# Adjusting biaxial strain in the (001) plane to set the volume per atom of VF2 (rutile)

Target: a volume per atom of 12.701 Å³ (tolerance 0.010 Å³) for VF2 (rutile), adjusted through the biaxial strain in the (001) plane. Method: PBE, VASP. Calculations are available only at -1, -0.5, 0, +0.5 and +1 %.

The initial calculation at 0 % yields 12.772 Å³.

The result is too high. The side of the next step is fixed by the fact that stretching a crystal usually gives it more volume, and the run at −1 % gave 12.623 Å³.

Drawing a straight line through the last two points places the target at about −0.48 %. The run at −0.5 %, the nearest available setting, gives 12.698 Å³.

This value lies within the tolerance of the target, and the search stops here.